### Finding a crystal with a wanted minimum direct gap among sheets that contain sulfur

We searched 8 sheets that contain sulfur for a minimum direct gap of 1.909 eV within 0.020 eV, calculating one candidate at a time with r2SCAN+D3(BJ) in VASP. From earlier calculations, the candidates have the following mean nearest-neighbour distances:

| candidate | form | mean nearest-neighbour distance (Å) |
|---|---|---|
| W3MoS8 | single layer | 2.40 |
| In4TeSe2S | 2 layers | 2.63 |
| W3SeS5 | single layer | 2.42 |
| Sc2Te2S | 2 layers | 2.71 |
| W4Se7S | single layer | 2.49 |
| HfPt2S6 | 2 layers | 2.42 |
| HfSn2SeS5 | 2 layers | 2.56 |
| ZrHf2Se2S4 | single layer | 2.57 |

Earlier results for sheets that contain sulfur show that those with a larger mean nearest-neighbour distance mostly have a smaller minimum direct gap, which guides the choice.

We start with Sc2Te2S, which gives 0.302 eV.

Since the value is too low, we pick W3MoS8 with its smaller mean nearest-neighbour distance (2.40 Å) and obtain 1.900 eV.

This lies close enough to the target of 1.909 eV, which makes this crystal the answer.